Calculations with LDA in SIESTA are used to find the biaxial strain in the (111) plane at which the density of BN (zinc blende) is 3.61 g/cm³, within 0.01 g/cm³. The set of settings at which runs are possible is limited to -2, -1, 0, +1 and +2 %.

The search begins at +2 %, where the value is 3.42 g/cm³. The current value is too low. It is known that stretching a crystal usually lowers its density. The search therefore moves to +1 %, which yields 3.48 g/cm³. A linear estimate from the last two runs gives about -1.2 %. Since -1 % is the nearest available setting, it is used next, yielding 3.61 g/cm³. This value meets the target of 3.61 g/cm³ within the tolerance, and no further run is needed.